# A search over the biaxial strain in the (001) plane for the volume per atom of GaP (zinc blende)

Using PET-OMat-S as run in UPET, calculations are performed for GaP (zinc blende) at several values of the biaxial strain in the (001) plane until its volume per atom lies within 0.03 Å³ of 21.11 Å³. The calculations are possible at the settings -1, 0, +1 and +2 % and at no others.

Starting at -1 %, the calculation returns 20.62 Å³.

So far the value is too low. Since stretching a crystal usually gives it more volume, the next setting should lie on the side that corrects this, and +1 % was chosen. It gave 21.10 Å³. This is close enough to the target to end the search, which took two runs in total.